Which of 14 crystals that contain nickel has a transverse speed of sound of 2.5 km/s, within 0.1 km/s? The transverse speed of sound is calculated for one candidate at a time with SevenNet-l3i5 in SevenNet. The candidates, with their known mean atomic mass:

| candidate | structure | mean atomic mass (u) |
|---|---|---|
| Ti4Ni4SiGe3 | Pm | 56.0 |
| Al2Ni9Ge | P4/mmm | 54.6 |
| Fe2NiIr | P2/m | 90.7 |
| NiPtAs4 | P2_1/c | 92.2 |
| Ti4Ni4Si3Ge | Pm | 48.6 |
| Ni3Pt | Cu3Au type | 92.8 |
| HfNiIrSi2 | Cccm | 97.1 |
| Al4CoNi2Cu | Pmmm | 43.5 |
| NiPdPt2 | Pmmm | 138.8 |
| NiPtRu2Si8 | R3m | 56.7 |
| VNiSi | half-Heusler | 45.9 |
| CrNi4 | I4/m | 57.4 |
| Al2Ni9Ge | P-3m1 | 54.6 |
| Al4Co3Ni2Ru3 | P2/m | 58.8 |

For crystals that contain nickel, earlier results indicate that the transverse speed of sound mostly falls as the mean atomic mass rises: a higher mean atomic mass usually means a lower transverse speed of sound. This informs the selection. The first calculation, of Ti4Ni4SiGe3, yields 2.9 km/s. The value is too high. Fe2NiIr is calculated next, because its mean atomic mass of 90.7 u is higher. The result is 2.6 km/s. The search ends here, as this crystal fulfils the requirement.